This search goes through 13 crystals that contain tellurium to find one with a maximum zone-centre phonon frequency without LO shift of 340 cm⁻¹, within 9 cm⁻¹. The maximum zone-centre phonon frequency without LO shift is calculated with PBE in GPAW 26.7.0, one candidate at a time.

Here is the mean nearest-neighbour distance of every candidate, taken from earlier calculations:

```
candidate   structure  mean nearest-neighbour distance (Å)
Cd2HgTe2Se      I-4m2                               2.7824
ZnBeTeSe         P3m1                               2.4297
Sc2Te2Se        P-6m2                               2.7994
Ba4TeSe3        Pm-3m                               3.3945
CdTe         wurtzite                               2.8553
ZnCdTe2           R3m                               2.7192
Ca3Te2Se        P-6m2                               3.1217
Lu3CuTe2S3      P-62m                               2.4828
ZnCd3Te4        P-43m                               2.7528
LaAgTeO          P3m1                               2.4781
MgPbTeSe          R3m                               2.9500
Ge3TeS2         P-3m1                               2.7777
CuAu2TeS3I         Cm                               2.3912
```

For crystals that contain tellurium, earlier results show a common pattern: when the mean nearest-neighbour distance is larger, the maximum zone-centre phonon frequency without LO shift is mostly lower. Let's use that to pick candidates.

1. We begin with CdTe. Its calculated maximum zone-centre phonon frequency without LO shift is 135 cm⁻¹.
2. Because the result is too low, we choose CuAu2TeS3I, whose mean nearest-neighbour distance of 2.3912 Å is smaller. Its result is 335 cm⁻¹.

Here we have found the crystal we wanted, after two runs.